Searching crystals that contain manganese for a given maximum atomic spin moment

The candidates are 9 crystals that contain manganese. The goal is a maximum atomic spin moment of 2.7 μB, within 0.1 μB. Each candidate is calculated separately with TPSS in VASP. The following table lists the volume per atom of each candidate. These values come from earlier calculations.

| candidate | structure | volume per atom (Å³) |
|---|---|---|
| MnZn3 | Cu3Au type | 13.2 |
| MnAlNi2 | Heusler | 11.8 |
| MnNiP | P-62m | 11.1 |
| MnFeCoPt | P4mm | 12.9 |
| MnGaNi2 | I4/mmm | 11.8 |
| MnGaCo2 | Heusler | 11.3 |
| MnGaNi2 | Heusler | 11.8 |
| MnGaPt2 | Heusler | 14.7 |
| MnCoPdPt | P4mm | 13.6 |

Among crystals that contain manganese, a larger volume per atom mostly goes with a larger maximum atomic spin moment. The search uses this to choose the next candidate. The first calculation is for MnAlNi2. The maximum atomic spin moment is 3.4 μB. The result lies above the target. The search moves to a smaller volume per atom. The next candidate is MnNiP, with 11.1 Å³. It yields 2.4 μB. A straight line through the last two results puts the target at a volume per atom of about 11.3 Å³. Among the remaining candidates, MnGaCo2 comes nearest, at 11.3 Å³. It gives 2.7 μB. The target of 2.7 μB is met by this crystal. The search stops after three runs.